The aim was to find the biaxial strain in the (001) plane at which the in-plane stress of Fe2Ni (I4/mmm) came to 2.79 GPa, within 0.30 GPa. The runs used MACE-MPA-0 in MACE. Only a fixed set of settings was available for the simulations: -1.6, -0.8, +0.8 and +1.6 %.

At -1.6 %, the starting point, the result was -3.77 GPa.

With the current value too low, the search drew on a basic fact: more stretching needs more tensile stress. Following it, the next run was made at -0.8 % and gave -1.78 GPa.

A linear estimate from the last two runs put the target near +1.04 %, so the run was made at +0.8 %, the closest setting available. It gave 1.54 GPa.

Drawing a straight line through the two latest results suggested about +1.40 %. The nearest setting, +1.6 %, gave 2.76 GPa.

With that, the target of 2.79 GPa was met, and the search stopped.